We want the strain along [0001] under uniaxial stress at which the density of CuAuSn2 (P-3m1) reaches 10.27 g/cm³, within 0.01 g/cm³. PET-OMAD-S calculations in UPET answer this. We restrict the search to the settings we can compute, which are -3.6, -2.4, -1.2 and 0 %.

The search starts at 0 %, with a result of 10.19 g/cm³. Physics points the way here: stretching a crystal usually lowers its density. With the value too low, we pick -2.4 %. The result is 10.27 g/cm³. This meets the target of 10.27 g/cm³. The search ends.